At what pressure does the density of RbLaO2 (R-3m) reach 5.961 g/cm³, to within 0.030 g/cm³? We answer this with calculations using AM05 in Quantum ESPRESSO. We can carry out runs at 0, 2.5, 5 and 7.5 GPa and at no other settings.

Our first calculation is made at 0 GPa. It gives 5.423 g/cm³.

So far the value is too low. Physics gives a clear hint here: pressure raises the density. Following that hint, we move to 5 GPa and obtain 5.790 g/cm³.

A straight line through the last two runs reaches the target at about 7.3 GPa. The nearest setting available is 7.5 GPa, which gives 5.947 g/cm³.

The search is finished, since this value is close enough to 5.961 g/cm³. It took three runs.

To keep track of the procedure, the table below shows every run in turn, from the first to the last.

```
pressure (GPa)  density (g/cm³)
0                         5.423
5                         5.790
7.5                       5.947
```